**Screening crystals that contain titanium for a chosen longitudinal speed of sound**

The aim was to find, among 13 crystals that contain titanium, one whose longitudinal speed of sound is 8.447 km/s to within 0.100 km/s. I used PET-MAD-S 1.6 in UPET and calculated one candidate at a time.

Values of the volume per atom from earlier calculations are available for all candidates. They are listed here.

| candidate | structure | volume per atom (Å³) |
|---|---|---|
| Ti4AlInN2 | P-6m2 | 13.8 |
| TiTaNbC3 | I4mm | 10.9 |
| TiVSi4 | Amm2 | 13.4 |
| HfTi4NbC6 | P3m1 | 10.8 |
| TiNbRu2 | Heusler | 15.4 |
| TiWO5 | Pmn2_1 | 13.1 |
| TiGa6W | C2/m | 14.9 |
| HfTiPC | P3m1 | 13.9 |
| Zr3Hf3TiN7 | I4mm | 11.6 |
| Hf2TiC2N | I4mm | 11.5 |
| ZrTi2SnS8 | C2/m | 21.9 |
| HfTiCN | P4/mmm | 11.0 |
| TiCrBi2O8 | I-4 | 12.8 |

For crystals that contain titanium, earlier results indicate that a larger volume per atom mostly goes with a smaller value of longitudinal speed of sound, and I chose the candidates with this in mind.

My first calculation was for HfTiPC. The result is 5.910 km/s.

That is too low, so I turned next to a crystal with a smaller volume per atom: TiTaNbC3, whose volume per atom is 10.9 Å³. It gives 7.214 km/s.

The result lies below the target, so the next candidate was HfTi4NbC6, with a smaller volume per atom of 10.8 Å³. Its result is 8.402 km/s.

The candidate HfTi4NbC6 gives 8.402 km/s and meets the target of 8.447 km/s, after three runs.